We search for the pressure that brings the change in volume per atom of AlAs (zinc blende) to -2.1 % within 0.1 %, using PBE in CP2K. The setup permits calculations at 0.5, 1, 1.5 and 2 GPa and at no other settings.

The search begins at 1 GPa, which gives -1.4 %. Too high. Since one point does not fix the direction, a second run at 2 GPa follows and yields -2.8 %.

A straight line through the last two runs reaches the target at about 1.50 GPa. The nearest available setting is 1.5 GPa, which gives -2.1 %. The run at 1.5 GPa returns -2.1 %, which meets the target of -2.1 %. We stop after three runs.